Problem: for ScN (rock salt), which share of N replaced by C brings the density to 4.098 g/cm³ within 0.030 g/cm³? Each trial is a PBE calculation in the unnamed code. The search is restricted to 0, 25, 50, 75 and 100 %, since no other settings can be run.

At 100 %, the first run gives 3.686 g/cm³. Too low already at the end setting: this leaves only the settings on one side. Trying 50 % next gives 3.967 g/cm³.

Drawing a straight line through the last two points puts the target near 27 %. We run the nearest setting, 25 %, and get 4.114 g/cm³. This is within the tolerance, and the search stops here, after three runs.